The aim is to find the biaxial strain in the (001) plane at which LiZnP (half-Heusler) has a minimum direct gap of 1.61 eV, to within 0.02 eV. Runs are made with PBE in VASP. Only the following settings can be run: -2, -1, 0, +1 and +2 %.

A first calculation at 0 % gives 1.52 eV. That is lower than wanted, but from one run the direction is unclear. A run at -1 % gives 1.57 eV. A straight line through the last two runs reaches the target at about -1.8 %. The nearest available setting is -2 %, which gives 1.62 eV. With this, the target 1.61 eV is met within the tolerance. The search is complete.

All runs from this search are collected below in the order they were carried out.

| strain (%) | minimum direct gap (eV) |
|---|---|
| 0 | 1.52 |
| -1 | 1.57 |
| -2 | 1.62 |